To find the pressure at which the lattice parameter a of Te (P3_121) comes to 4.050 Å (within 0.020 Å), I did a series of PET-OMat-S+D3(BJ) calculations with UPET. Keep in mind that the calculations can only be done at 0, 1.5, 3 and 4.5 GPa.

The run at 0 GPa came first, with 4.412 Å. With the current value too high, and given that pressure usually shortens the lattice parameters, the sensible next step was 1.5 GPa. It produced 4.199 Å. The last two runs, joined by a straight line, point to roughly 2.5 GPa. I used 3 GPa, the closest available, and it gave 4.111 Å. A linear estimate from the last two runs gives about 4.0 GPa. Running at 4.5 GPa, the nearest setting available, gave 4.047 Å. That was close enough, so the search ended after four runs.